Which of 12 crystals that contain arsenic reaches an effective electron mass of 0.30 mₑ? A deviation of up to 0.03 mₑ is accepted. The candidates are calculated one after the other, using PBEsol in VASP. Input data: the band gap of each candidate, from earlier calculations.

```
candidate	band gap (eV)
Al4Sb3As (P-43m)	0.732
Ga4InAsP4 (R3m)	0.820
K2TaAsO6 (Fm-3m)	1.943
Al2Ga2SbAs3 (Cmm2)	0.382
Ba2PbAs2O8 (P1)	3.459
Na3AsSe3 (R3c)	1.655
Ga5AsP3N (Imm2)	0.461
B3AsO6 (C2)	4.612
Mg2GeSnAs4 (I-4)	0.589
Zn3Al3AsP2S3 (Cm)	1.695
Ga5As3P2 (R3m)	0.829
NaAs3H2O9 (P-1)	2.797
```

Earlier results for crystals that contain arsenic show a trend. Those with a larger band gap mostly have a larger effective electron mass. This guides the choice of candidates.

1. The search starts with B3AsO6. The calculated effective electron mass is 1.38 mₑ.
2. The last result is too high. A crystal with a smaller band gap is next. This is Ga5As3P2, with a band gap of 0.829 eV. It gives 0.06 mₑ.
3. A linear estimate from the last two results gives a band gap of about 1.517 eV. The closest remaining candidate is Na3AsSe3, with 1.655 eV. Its result is 0.91 mₑ.

Outcome: no crystal found. Range expected for the band gap: 0.829 eV to 1.655 eV. This range follows from the results so far and the search rule. No untried candidate lies within it. Closest result: 0.06 mₑ, obtained for Ga5As3P2. Runs made in total: three runs.